### Tuning the band gap of Zn4SeS3 (P3m1) by thickness of a film with (11-20) faces

At what thickness of a film with (11-20) faces is the band gap of Zn4SeS3 (P3m1) equal to 3.550 eV, within 0.030 eV? r2SCAN calculations in the unnamed plane-wave code give the answer. The search is limited to 3.8, 5.7, 7.7 and 9.6 Å, as runs at other settings are not possible.

A run at 5.7 Å yields 3.144 eV. That is too low, and one run does not show which way to go. A second run at 3.8 Å gives 3.539 eV. This is within the tolerance of the target, so the search ends.